Which share of Ga replaced by In gives Ga3AlAs4 (Pm) a volume per atom of 23.6 Å³, to within 0.2 Å³? We find out by calculating with PET-OMat-S in UPET. Here the calculations cover 0, 16.7, 50, 83.3 and 100 % and no other settings.

Running first at 16.7 %, we get 24.4 Å³. We're above the target, but with a single run we can't tell which direction helps. So we run at 83.3 % and get 27.2 Å³. Wrong direction. We go to the other side, to 0 %, and get 23.7 Å³. At 0 % we get 23.7 Å³, which meets the target of 23.6 Å³, after three runs in all.